Volume per atom of Si3Ge3N8 (R-3m) as a function of share of Ge replaced by Zr

For Si3Ge3N8 (R-3m), I searched for the share of Ge replaced by Zr that gives a volume per atom of 9.67 Å³, within 0.09 Å³. The runs used LDA in SIESTA 5.4.2. I can only run it at 0, 33.3, 66.7 and 100 %.

Starting at 100 %, I got 10.80 Å³.

Since the first run already used a setting at the end of the range, there was nowhere to go but back. Its value had been too high. I moved to 33.3 %. That run gives 9.72 Å³.

That is close enough to the target of 9.67 Å³, and I stopped there.